Using SevenNet with SevenNet-l3i5, we calculate the surface energy of 12 films that contain indium, one at a time, looking for a value of 0.414 J/m² within 0.060 J/m².

The following table gives the mean nearest-neighbour distance for each candidate, as found in earlier calculations.

| candidate | crystal structure | film | mean nearest-neighbour distance (Å) |
|---|---|---|---|
| GaIn2As3(100) | Imm2 | 4.2 Å | 2.52 |
| Sc3GaIn2N6(100) | C2/m | 4.8 Å | 2.14 |
| Y2ScInN4(010) | C2/m | 6.7 Å | 2.15 |
| In2S3(0001) | R-3c | 8.8 Å | 2.60 |
| Ga2InSb2As(11-20) | P3m1 | 4.4 Å | 2.58 |
| In2AsP(11-20) | R3m | 8.5 Å | 2.60 |
| InSb(10-10) | wurtzite | 16.2 Å | 2.86 |
| AlGaInAs3(11-20) | P3m1 | 8.3 Å | 2.50 |
| Sc2Al2InN5(100) | C2/m | 8.8 Å | 2.02 |
| InBi(100) | P4/nmm | 12.4 Å | 3.14 |
| ScGa2InO6(10-10) | P-3m1 | 11.5 Å | 1.98 |
| Ga2InAu2(0001) | P6_3/mmc | 6.4 Å | 2.65 |

To guide the choice, we rely on earlier results for films that contain indium: where the mean nearest-neighbour distance is larger, the surface energy is mostly lower.

1. We start with Ga2InSb2As(11-20). Its surface energy is calculated to be 0.316 J/m².
2. To bring the value up, we pick a crystal with a smaller mean nearest-neighbour distance: GaIn2As3(100), at 2.52 Å. This gives 0.389 J/m².

As this falls within the tolerance, the search ends with this crystal, after two runs in total.